VS2 (single layer): finding the biaxial strain in its plane for a given mean nearest-neighbour distance

Task: determine the biaxial strain in its plane for which the mean nearest-neighbour distance of VS2 (single layer) equals 2.3614 Å to within 0.0020 Å, using PW91 calculations in VASP. Calculations can only be run at the following settings: -2.4, -1.2, 0, +1.2 and +2.4 %.

A first calculation at 0 % yields 2.3535 Å. So far the result is too low, and stretching a crystal usually moves its atoms apart. This points to +2.4 %, where we obtain 2.3715 Å. Linearly, the target would lie at about +1.1 %. The closest setting available is +1.2 %. It gives 2.3622 Å. That is close enough to the target, so we stop here.